Finding a crystal with a given volume per atom among crystals that contain selenium

The question is which of 15 crystals that contain selenium has a volume per atom of 23.058 Å³ within 0.200 Å³. To answer it, we calculate the volume per atom with PBEsol in VASP, taking the candidates one by one.

The mean atomic mass of each candidate is known beforehand and is listed below.

| candidate | mean atomic mass (u) |
|---|---|
| Li3AgSe2 (Cmme) | 48 |
| Sn4Se3S (Imma) | 93 |
| HfSnSe4 (Cmmm) | 102 |
| SrHf2PbSe6 (Amm2) | 113 |
| CaPbSe2 (P4/mmm) | 101 |
| Ga2CuAgSe4 (I-42m) | 78 |
| CuSeO4 (Cmcm) | 34 |
| Mg2CdSe2S (Imm2) | 59 |
| Al4TeSeO2 (Fmm2) | 43 |
| Zn4In2CuAgSe8 (Amm2) | 81 |
| Bi4SeS5 (P2_1/m) | 108 |
| Ga2CuAgSe4 (Aem2) | 78 |
| Hg2PbSeS2 (I-4m2) | 125 |
| Zr2HfTiSe8 (Amm2) | 87 |
| PtSn3Se4S4 (C2/m) | 83 |

Our choice is guided by earlier results for crystals that contain selenium, in which a higher mean atomic mass mostly went along with a larger volume per atom. The search opens with SrHf2PbSe6, whose calculated volume per atom is 26.224 Å³. As the last result is too high, we pick Sn4Se3S, whose mean atomic mass of 93 u is lower, and find 25.601 Å³. This is too high, so a crystal with a lower mean atomic mass is chosen next: Ga2CuAgSe4 (Aem2), with a mean atomic mass of 78 u. It gives 23.057 Å³. With this result inside the tolerance, we have found the crystal we were looking for.